## Volume per atom of MgZnCdTe3 (P3m1) as a function of biaxial strain in the (0001) plane

Calculations with PBE in VASP are used to locate the biaxial strain in the (0001) plane at which the volume per atom of MgZnCdTe3 (P3m1) equals 33.58 Å³ to within 0.03 Å³. Runs are available only at -0.5, 0, +0.5 and +1 %.

At 0 %, the starting point, the result is 33.37 Å³.

The result so far is too low. Since stretching a crystal usually gives it more volume, the next run uses +0.5 %, which gives 33.59 Å³.

The value falls inside the tolerance, and the search ends here.